The question is which thickness of a film with (001) faces gives LaBi (rock salt) a mean nearest-neighbour distance of 3.2880 Å, to within 0.0010 Å. I answered it with r2SCAN calculations in VASP 6.6.1. Runs are only available at 9.8, 13.1, 16.4 and 19.7 Å.

The first run, at 13.1 Å, gives 3.2846 Å. Too low, but one run can't show which way to move. A second run at 9.8 Å: 3.2774 Å. The step went the wrong way. At 19.7 Å, on the other side, I get 3.2965 Å. The target lies between the results at 13.1 Å and 19.7 Å, so next is 16.4 Å: 3.2887 Å. This is within the tolerance, and the search is done.